Finding a crystal with a chosen band gap among crystals that contain zinc

Among 11 crystals that contain zinc, one with a band gap of 3.204 eV (tolerance 0.100 eV) is sought. Each candidate is calculated separately, r2SCAN in VASP 6.6.1. Known mean nearest-neighbour distances of the candidates, from earlier calculations:

\begin{tabular}{lr}
\hline
candidate & mean nearest-neighbour distance (Å) \\
\hline
Mg4ZnO5 (C2/m) & 2.10 \\
ZnGeN2 (Pna2\_1) & 1.90 \\
Cu2ZnSnS4 (Pmn2\_1) & 2.32 \\
MgZn5Al4N8 (C2) & 1.91 \\
ThZnIr (P-62m) & 2.80 \\
MgZnO2 (I-42d) & 1.97 \\
Zn3HgTe2Se2 (Cm) & 2.56 \\
Zn4CdTe4Se (R3m) & 2.61 \\
ZnBeSe2 (I-42d) & 2.30 \\
Zn3AsP (Cmme) & 2.46 \\
Zn2SeS (Pm) & 2.36 \\
\hline
\end{tabular}

In earlier results for crystals that contain zinc, mean nearest-neighbour distance and band gap mostly move in opposite directions: a larger mean nearest-neighbour distance goes with a smaller band gap. The next candidate is chosen on that basis.

Starting with Mg4ZnO5: 4.357 eV. To bring the value down, Zn2SeS is chosen for its larger mean nearest-neighbour distance (2.36 Å). Result: 2.098 eV. A linear estimate puts the target at a mean nearest-neighbour distance of about 2.23 Å. ZnBeSe2 comes nearest with 2.30 Å and yields 3.156 eV. This crystal meets the target within the tolerance. The search stops here.